### Finding a target volume per atom within crystals that contain selenium

Among 11 crystals that contain selenium, we look for a volume per atom of 32.506 Å³, allowing a tolerance of 0.400 Å³. The volume per atom is computed with PBE+D3 in SIESTA 5.4.2, one candidate at a time. For all candidates, the mean atomic mass is known in advance, as given in the following table.

| candidate | structure | mean atomic mass (u) |
|---|---|---|
| MgZnSe2 | Cm | 62 |
| ZnHg4Se5 | I-4m2 | 126 |
| MgHgTeSe | R3m | 108 |
| LiSbSe2 | P4/nmm | 72 |
| BiSbTe2Se | Cm | 133 |
| Ba3Se2S | P-6m2 | 100 |
| BiSbTe2Se | C2/m | 133 |
| HgPbSe2 | P3m1 | 141 |
| Sn4Se3S5 | Cm | 73 |
| Mg4TeSe3 | P-43m | 58 |
| Zn3CdSe4 | P3m1 | 78 |

Earlier results for crystals that contain selenium show that those with a higher mean atomic mass mostly have a larger volume per atom. This tendency guides the choice among the candidates.

We start with MgZnSe2, which gives 24.866 Å³. This is too low, so a crystal with a higher mean atomic mass comes next: ZnHg4Se5, whose mean atomic mass is 126 u. It gives 28.696 Å³. The value falls short of the target, so we turn to a higher mean atomic mass and calculate HgPbSe2 (141 u), which yields 33.898 Å³. Since the result is too high, the next candidate should have a lower mean atomic mass. We choose BiSbTe2Se (Cm), with 133 u, and obtain 32.347 Å³. This value agrees with the target of 32.506 Å³ within the tolerance, so this crystal is the one looked for.